The question addressed is at which biaxial strain in the (010) plane the band gap of Cd2B2O5 (P-1) comes to 2.347 eV, within 0.005 eV. It is answered with PBE calculations in Quantum ESPRESSO. Runs are restricted to 0, +0.5, +1 and +1.5 %.

A value of 2.454 eV results from the initial run at 0 %. The first run was made at one end of the available settings, and its value was too high. Only settings on one side remain, so +1 % was run next. It gave 2.383 eV. The last two runs, joined by a straight line, point to about +1.51 %. The nearest setting that can be used is +1.5 %, where 2.346 eV is found. The tolerance is met, and the search is concluded after three runs.

A complete list of the runs, in the order in which they were carried out, is given below.

```
strain (%)	band gap (eV)
0	2.454
1	2.383
1.5	2.346
```